**Selection by substitution energy from zinc-doped crystals**

This entry searches 9 zinc-doped crystals for a substitution energy of 6.075 eV within 0.200 eV, calculating one candidate at a time by PET-OMat-S in UPET 0.3.1.

I list the distance to the site's neighbours of each candidate as found in earlier calculations.

| candidate | crystal structure | defect | mean distance to neighbours (Å) |
|---|---|---|---|
| Al3Ni2 | P-3m1 | Zn-doped, cell of 30 atoms | 2.6763 |
| Al2Ga2As3P | Pm | Zn-doped, cell of 32 atoms | 2.4553 |
| TiO2 | I4_1/amd | Zn-doped, cell of 30 atoms | 2.0847 |
| Al2CoRu | Heusler | Zn-doped, cell of 32 atoms | 2.6082 |
| V3Cu2 | I4/mmm | Zn-doped, cell of 25 atoms | 2.7494 |
| Ni3PtSi2Ge2 | Amm2 | Zn-doped, cell of 32 atoms | 2.6900 |
| LiH | R-3m | Zn-doped, −2.4% biaxial strain in the (111) plane, cell of 32 atoms | 1.8880 |
| CuPt | R-3m | Zn-doped, cell of 32 atoms | 2.6824 |
| Si3N4 | P31c | Zn-doped, cell of 28 atoms | 1.9395 |

In earlier results for zinc-doped crystals, crystals with a larger distance to the site's neighbours mostly had a lower substitution energy. I rely on this when picking the next candidate. The first candidate is Zn-doped CuPt, and its substitution energy comes out as -0.230 eV. The result stays under the target, so the next candidate should have a smaller distance to the site's neighbours. For Zn-doped Si3N4, with 1.9395 Å, I get 6.057 eV. So this is the crystal the search was meant to find.